For Cs2NaAuCl6 (I4/mmm), which biaxial strain in the (110) plane brings the minimum direct gap to 1.06 eV, within 0.01 eV? Each trial is a PBE calculation in VASP. The available settings are -1.2, 0, +1.2 and +2.4 %. There are no runs at any other setting.

The first calculation, at 0 %, yields 1.02 eV.

-1.2 % next, since the result is too low and a single run shows no direction. It gives 0.97 eV.

A straight line through the last two runs reaches the target at about +1.0 %. The nearest available setting is +1.2 %, which gives 1.06 eV.

That is within the tolerance, so the search stops here.